## Finding the biaxial strain in the (0001) plane that gives WMoSeS3 (P3m1) a chosen density

For WMoSeS3 (P3m1), a density of 6.90 g/cm³ is targeted, with a tolerance of 0.02 g/cm³. The biaxial strain in the (0001) plane is varied, and each setting is calculated with PBE+D3(BJ) in the unnamed plane-wave code. Each calculation must use one of the settings -1, 0, +1 and +2 %. Settings outside this list are not available.

At 0 %, the result is 7.02 g/cm³. The value obtained so far was too high. It is known that stretching a crystal usually lowers its density. The next run therefore used +2 %, on the side this points to. It gave 6.79 g/cm³. Following a straight line through the two latest results, the target should lie near +1.0 %. The run is made at +1 % and yields 6.90 g/cm³. This value is within the tolerance. The search ends after three runs.